**Screening crystals of three elements for a target formation energy**

Goal: a formation energy of -0.40 eV/atom, within 0.10 eV/atom, among 15 crystals of three elements. Method PBE+U, program VASP, one crystal per run.

Earlier calculations give the following volume per atom for the candidates.

```
candidate   structure  volume per atom (Å³)
Eu3Cd8Pd4       Fm-3m                 22.77
Na10EuSn12      I-43m                 31.61
In2NiF5          Cmcm                 14.93
Rb3Ni2F9     P6_3/mmc                 16.73
ErVO4        I4_1/amd                 13.46
Mn2Ni3O7       Cmc2_1                 10.96
NbMnF7         P2_1/m                 13.88
FeBi2O4        P4/ncc                 16.44
FeP2F12         I-42d                 13.50
GdCo4P12         Im-3                 13.97
TmVO4        I4_1/amd                 13.32
Ba2Gd3Al9         R3m                 23.86
GdMn2F8         I-42m                 13.26
EuNi9Si4       I4/mcm                 12.54
Gd3RuO7          Cmcm                 13.45
```

The choice of candidates relies on earlier results for crystals of three elements, in which a larger volume per atom has mostly come with a higher formation energy.

First candidate: Na10EuSn12. Formation energy: -0.28 eV/atom. Above target. The next candidate, Ba2Gd3Al9, has a smaller volume per atom of 23.86 Å³ and returns -0.37 eV/atom. This crystal fits. No further candidates checked.